### Finding the biaxial strain in the (0001) plane at which ScInN2 (R-3m) reaches a target volume per atom

To find the biaxial strain in the (0001) plane that brings the volume per atom of ScInN2 (R-3m) to 12.03 Å³ (tolerance 0.03 Å³), we ran a series of PBEsol calculations in the unnamed code. Only the settings -1, 0, +1 and +2 % are accessible in the present set of runs.

The first run, at 0 %, gives 11.84 Å³. At this stage the result was too low. It is known that stretching a crystal usually gives it more volume, so +2 % was chosen next, giving 12.19 Å³.

A straight line through the last two runs reaches the target at about +1.1 %. The nearest available setting, +1 %, gives 12.02 Å³. Since this result is within the tolerance, no further runs were needed. In total, the search took three runs.